Calculations with PBEsol in GPAW locate the biaxial strain in the (100) plane that brings the in-plane stress of Na3Li3I2Cl4 (P2/m) to −0.8 GPa, within 0.1 GPa. Results are available solely for -3, -1.5, +1.5 and +3 %.

Run one, at +1.5 %, gives 0.7 GPa. The result is too high, and because more stretching needs more tensile stress, the correction points toward −1.5 %. The run there gives −0.8 GPa. This meets the target within the tolerance and concludes the search.